We want the share of N replaced by S that brings the lattice parameter b of Zr2HfTiN4 (P2/m) to 3.235 Å, with a tolerance of 0.003 Å. To find it, we run calculations with PET-OMAD-S in UPET 0.3.1 at several settings. The available settings are limited to 0, 6.25, 12.5 and 25 %.

The first run, at 0 %, gives 3.150 Å. We began at one end of the range and got a value below the target. The search can only continue in one direction now. Trying 12.5 % gives 3.227 Å. The direction was right, so we continue further, to 25 %. The result is 3.244 Å. The search ends without a match. The target of 3.235 Å falls between 12.5 % and 25 %, two neighbouring settings, and neither is close enough. The better of them is 12.5 %, at 3.227 Å. A straight line between their results crosses the target at about 18.4 %.